We search 11 crystals of four elements for one with a mean nearest-neighbour distance of 2.07 Å within 0.03 Å, calculating the mean nearest-neighbour distance with PBE in VASP 6.6.1 for one candidate at a time.

The table collects the mean atomic mass of the candidates, which we know before starting.

| candidate | structure | mean atomic mass (u) |
|---|---|---|
| Al2B2PN3 | Cm | 18.6 |
| La2LuAlO6 | R3 | 57.6 |
| Pb4BiSb3O14 | R-3m | 74.0 |
| SrPd2SbAs | I4mm | 99.4 |
| Ta2AlCo8Ir | Cm | 87.7 |
| Ta4NbWC6 | P3m1 | 89.4 |
| NbWSi2Ge2 | Cmmm | 79.7 |
| NbCo2MoSi2 | Pmn2_1 | 60.5 |
| Hf2SiGeSe2 | P-4m2 | 102.6 |
| NbSn2BiO6 | P4/mmm | 63.5 |
| Mn2AlInCo4 | R-3m | 60.9 |

For crystals of four elements, earlier results link a higher mean atomic mass to a larger mean nearest-neighbour distance in most cases, which directs the search. We start with Pb4BiSb3O14, whose mean nearest-neighbour distance comes out at 2.24 Å. Being above the target, this points to a crystal with a lower mean atomic mass, and Mn2AlInCo4, at 60.9 u, yields 2.44 Å. For Mn2AlInCo4, the value departs from the target instead of approaching it, so mean atomic mass only partly guides the choice. We proceed with further candidates. To bring the value down, we select La2LuAlO6, whose mean atomic mass of 57.6 u is lower, and obtain 2.08 Å. This crystal meets the requirement, and no further candidates need checking.